The question was at which share of In replaced by Ga the density of InP (rock salt) would reach 5.448 g/cm³, within 0.040 g/cm³, and we answered it with HSE06 calculations in the unnamed code. Only the settings 0, 25, 50, 75 and 100 % are admissible for the calculations.

The first run, at 0 %, gave 5.875 g/cm³. That first run, at the outermost setting, gave a value that was too high. Nothing lay past it, so we went the other way to 25 %, and the result was 5.656 g/cm³.

From the last two runs, a linear estimate gave about 49 %. We could not run exactly there, so we took 50 % and got 5.436 g/cm³. So we had hit the target within the tolerance and stopped.

The runs we described are gathered here in the order in which we carried them out.

| share replaced (%) | density (g/cm³) |
|---|---|
| 0 | 5.875 |
| 25 | 5.656 |
| 50 | 5.436 |